To find the pressure at which ReMoS4 (P-3m1) has a volume per atom of 16.72 Å³ (within 0.05 Å³), calculations were run with PBE+D3(BJ) using VASP. Calculations exist at 0, 1, 2 and 4 GPa. Settings in between were not run.

A first run is made at 4 GPa. It gives 16.04 Å³.

The current value is too low, and pressure lowers the volume per atom. The search therefore moves to 1 GPa, which gives 16.72 Å³. This meets the target of 16.72 Å³ within the tolerance. The search took two runs in total.